A target ionisation energy among films that contain aluminium

We look for a crystal among 8 films that contain aluminium whose ionisation energy is 6.567 eV, to within 0.020 eV. Each candidate is calculated in turn, using PBEsol+D3(BJ) in VASP. All calculations start from structures that PBE had already relaxed. Earlier calculations give the band gap for every candidate. The following table lists them.

| candidate | crystal structure | film | band gap (eV) |
|---|---|---|---|
| AlInAs2(11-20) | R3m | 8.4 Å | 1.2 |
| AlGa2As2N(100) | I-4m2 | 3.8 Å | 0.4 |
| Al6SbAs4P(010) | Cm | 18.4 Å | 0.8 |
| AlInO3(010) | Cc | 12.3 Å | 2.0 |
| Al2CS(11-20) | R3m | 8.7 Å | 0.6 |
| Al2InP2N(11-20) | P3m1 | 7.5 Å | 1.1 |
| Al2Ga3As5(100) | Imm2 | 8.1 Å | 1.1 |
| Al2InN3(11-20) | P3m1 | 9.8 Å | 1.1 |

For films that contain aluminium, earlier results link the band gap and the ionisation energy. Where the band gap is larger, the ionisation energy is mostly higher. This guides the selection. The calculation for AlGa2As2N(100) comes first. It yields 4.914 eV. Too low, so we move to a larger band gap. The candidate is AlInO3(010), at 2.0 eV. The calculation yields 6.555 eV. This crystal fulfils the target of 6.567 eV. The search is complete.